Target: a strain normal to the plane of 1.6 % ± 0.2 % for WMo3N4 (C2/m). Setting varied: biaxial strain in the (100) plane. Method: PET-MAD-S 1.6, run in UPET 0.3.1. The accessible settings are limited to -2.4, -1.2, +1.2 and +2.4 %.

At -1.2 % the first run gives 0.9 %.

The result so far is too low. As a crystal that is stretched in a plane usually gets thinner across it, the search moves to -2.4 %, which yields 1.6 %. This matches the target of 1.6 % within the tolerance, so the search ends after two runs.